### Minimum direct gap of Ca3WO6 (P2_1/c) as a function of biaxial strain in the (001) plane

Which biaxial strain in the (001) plane brings the minimum direct gap of Ca3WO6 (P2_1/c) to 4.31 eV, within 0.01 eV? mBJ calculations in VASP are made at several settings to find out. Structures used here come from an earlier relaxation with PBE. The available settings are limited to -0.8, 0, +0.8 and +1.6 %.

The run at 0 % comes first and gives 4.34 eV. Since the value is too high and its trend unknown, the next run goes to +0.8 % and gives 4.31 eV. The target of 4.31 eV is met within the tolerance, and the search is complete.